The question is at which share of P replaced by As the longitudinal speed of sound of Al2In2SbP3 (Amm2) reaches 4.3 km/s, within 0.1 km/s. This can be answered with calculations using PET-OMAD-S in UPET. Only the following settings can be run: 0, 33.3, 66.7 and 100 %.

I started at 66.7 %, which gives 4.5 km/s. That is too high, and from one run alone it is not clear which way to go, so a second run is made at 33.3 %. It gives 4.7 km/s. The result got further from the target, so I switched direction and tried 100 %, which gives 4.3 km/s. That counts as a match for the target, and the search is finished after three runs.